The task: find the biaxial strain in its plane at which NbIBrO (single layer) has a band gap of 1.030 eV, give or take 0.006 eV. Calculations with PBE, run in GPAW, will answer it. Before you choose, check which settings are available. The calculations exist only for -0.75, 0, +0.75 and +1.5 %.

Our first try is at 0 %, and it gives 0.992 eV. Too low so far. One run is not enough to tell the direction, so the next calculation is at +0.75 %, giving 1.031 eV. This meets the target of 1.030 eV: at +0.75 %, the result is 1.031 eV, found after two runs in total.